Formation energy across crystals of space group Cm: searching for a target value

To find which of 12 crystals of space group Cm has a formation energy of -0.33 eV/atom within 0.03 eV/atom, I calculated the formation energy for one candidate at a time with PBE+D3(BJ) in VASP 6.6.1. For each candidate, the volume per atom is known from earlier work. The table lists them.

```
candidate      volume per atom (Å³)
Sn5Se3S7                     23.494
Cd2SbPS6                     22.753
Si2Se3S                      26.287
InBi2SbSe6                   27.073
Bi2Sb2Te2SeS3                27.021
Ga3Sb3Te5Se4                 26.597
Sc2Sb2Te3Se3                 27.505
InSb3Te5Se                   30.137
Sb2As2Te5Se                  28.354
BiSbTe2S                     29.642
Hf4TeSe3S4                   23.949
In6Te4SeS                    28.963
```

Among crystals of space group Cm, a larger volume per atom has mostly gone together with a higher formation energy in earlier results, and we can use that to pick candidates.

1. The calculation for InSb3Te5Se, the first candidate, gives -0.12 eV/atom.
2. We are above the target, so I chose In6Te4SeS, which has a smaller volume per atom (28.963 Å³). The calculation gives -0.34 eV/atom.

So this crystal is the one, found after two runs.